### Finding the biaxial strain in the (100) plane that gives TiWO5 (Amm2) a chosen volume per atom

This search looks for the biaxial strain in the (100) plane at which the volume per atom of TiWO5 (Amm2) equals 13.377 Å³, to within 0.030 Å³. All runs are done with MACE-MPA-0 in MACE 0.3.16. The available settings are -0.75, 0, +0.75 and +1.5 %, and no others can be run.

The search starts at 0 %. The result is 13.568 Å³.

So far the result is too high. It is known that stretching a crystal usually gives it more volume. This points to -0.75 % as the next setting, which gives 13.381 Å³. This is within the tolerance. The search is complete.